The target is a volume per atom of 21.33 Å³ for SiGe (wurtzite), within 0.03 Å³, and the variable to adjust is the strain along [0001] under uniaxial stress. Each run was a calculation with PBE in the unnamed plane-wave code. In practice, runs were possible at the following settings and no others: -3.6, -2.4, -1.2 and 0 %.

A first run was made at 0 %, and the result is 21.92 Å³. It is known that stretching a crystal usually gives it more volume. As the result up to this point was too high, this pointed towards -2.4 %, which gave 21.53 Å³. The last two runs, joined by a straight line, point to about -3.6 %. At -3.6 %, the closest setting to that, the value is 21.34 Å³. This is within the tolerance, so the search ended here.